# Choosing the biaxial strain in the (001) plane at which NaSrIn3P4 (P-43m) attains a required volume per atom

This section looks for the biaxial strain in the (001) plane at which the volume per atom of NaSrIn3P4 (P-43m) comes to 28.85 Å³ (to within 0.06 Å³). The calculations use PBE in VASP. Runs are possible at 0, +1, +2 and +3 % and at no other settings.

A first calculation at +3 % yields 29.24 Å³. As things stand the result is too high. We know that stretching a crystal usually gives it more volume, and this points towards +1 %. That setting gives 28.67 Å³. A linear estimate from the last two runs puts the target at roughly +1.6 %. We therefore run at +2 %, the closest available setting, and obtain 28.95 Å³. Since +1 % and +2 % are adjacent settings whose results lie on opposite sides of 28.85 Å³, and neither is close enough, no setting satisfies the tolerance. The best available is +2 %, which gives 28.95 Å³. Linear interpolation suggests the target would lie at about +1.6 %.